## Screening crystals that contain barium by formation energy

To find a formation energy of −1.18 eV/atom, within 0.09 eV/atom, among 11 crystals that contain barium, we evaluate the candidates one at a time with PBEsol in VASP 6.6.1. The following table reports the mean nearest-neighbour distance of each candidate as known from earlier calculations.

| candidate | mean nearest-neighbour distance (Å) |
|---|---|
| Ba3Se2S (Immm) | 3.2133 |
| Ba3SbN (P6_3/mmc) | 2.8641 |
| Ba2NaIO6 (Fm-3m) | 2.1374 |
| BaNiSe2 (R-3m) | 2.7571 |
| Ba2Si3Ge (P-1) | 2.6792 |
| BaSc2ZrO6 (I-42m) | 2.1397 |
| BaNiSe3 (P6_3/mmc) | 2.5931 |
| BaZrGe2O7 (Imma) | 1.9841 |
| BaY2PdO5 (Immm) | 2.2113 |
| BaGe4 (I4/mmm) | 2.8346 |
| BaSrAl8 (Cmmm) | 2.8062 |

For crystals that contain barium, earlier results link a larger mean nearest-neighbour distance to a higher formation energy in most cases, and the search relies on this link. We begin with BaGe4 and obtain −0.30 eV/atom. Since the value is too high, the search moves to BaNiSe3, whose mean nearest-neighbour distance is smaller at 2.5931 Å. Its result is −0.90 eV/atom. Too high, so we pick a crystal with a smaller mean nearest-neighbour distance. The choice is BaSc2ZrO6, at 2.1397 Å, which gives −3.28 eV/atom. The result falls short of the target. We turn to a crystal with a larger mean nearest-neighbour distance, BaY2PdO5 with 2.2113 Å, and obtain −2.61 eV/atom. No untried candidate has a mean nearest-neighbour distance between 2.2113 Å and 2.5931 Å, the range in which the results so far and the guiding rule place the wanted crystal. The search therefore ends here, after four runs. It comes closest to the target of −1.18 eV/atom with BaNiSe3, at −0.90 eV/atom.